### Picking one of the crystals of three elements by its band gap

Which of these 12 crystals of three elements has a band gap of 0.90 eV, within 0.20 eV? To answer that, the candidates were calculated one at a time with HSE06@PBE in GPAW. The structures were not relaxed with the same method. That step had been done with PBE+D3(BJ) beforehand.

Before starting, we already had the mean atomic mass for all candidates, given in the following table.

```
candidate,structure,mean atomic mass (u)
Sn5SeS9,P3m1,64.07
AlB5N6,R32,13.76
Li5PH2,P4/mmm,8.46
AlBP2,P-6m2,24.93
W3MoSe8,P6_3/mmc,106.60
HgSO4,Pmn2_1,49.44
Hf3TeSe5,R3,117.55
SbOF,Pnma,52.25
ZrBrN,Pmmn,61.71
WMoSe4,Pmmn,99.28
Mg2Br3Cl,P2/m,53.96
PdPtCl4,Pc,73.88
```

Among crystals of three elements, a higher mean atomic mass has mostly gone with a smaller band gap in earlier results. I used that to guide the choice.

For the first run I took AlB5N6, and the result is 5.19 eV.

This is more than the target, which points toward a higher mean atomic mass. W3MoSe8, with 106.60 u, gives 1.26 eV.

A straight line through the last two results puts the target at a mean atomic mass of about 115.10 u. Of the crystals left, Hf3TeSe5 comes nearest (117.55 u), and it gives 0.78 eV.

With 0.78 eV, Hf3TeSe5 is close enough to 0.90 eV. That makes three runs altogether.